Target: a density of 3.926 g/cm³, within 0.100 g/cm³. Candidates: 10 crystals that contain oxygen. Each is calculated in turn with PBE+D3(BJ), using SIESTA.

Already known for every candidate is its mean atomic mass:

\begin{tabular}{lrr}
\hline
candidate & structure & mean atomic mass (u) \\
\hline
MgZnO2 & Cmmm & 30.4 \\
NaNO3 & R-3c & 17.0 \\
AlAgO2 & P6\_3/mmc & 41.7 \\
ZnO & zinc blende & 40.7 \\
CaCdSi2O6 & C2/c & 30.5 \\
CaO & rock salt & 28.0 \\
Cs4Ag3AuO4 & Fmm2 & 93.0 \\
CdSnO3 & R-3 & 55.8 \\
MgZn6O7 & Imm2 & 37.8 \\
Mg7ZnO8 & P2/m & 22.7 \\
\hline
\end{tabular}

The choice uses a trend from earlier results for crystals that contain oxygen: where the mean atomic mass is higher, the density is mostly higher. Starting with AlAgO2, the calculation gives 6.184 g/cm³. The value exceeds the target, so the choice moves to a lower mean atomic mass. NaNO3 (17.0 u) gives 2.256 g/cm³. The last two results give a linear estimate of about 27.5 u for the mean atomic mass. Among the rest, CaO (28.0 u) is nearest. It gives 3.377 g/cm³. A straight line through the last two results puts the target at a mean atomic mass of about 33.4 u. Of those left, CaCdSi2O6 (30.5 u) is nearest and gives 4.140 g/cm³. To lower the result, the next crystal has a lower mean atomic mass: MgZnO2, 30.4 u, giving 3.990 g/cm³. This matches the target of 3.926 g/cm³, so this crystal is the one sought. The search ends after five runs.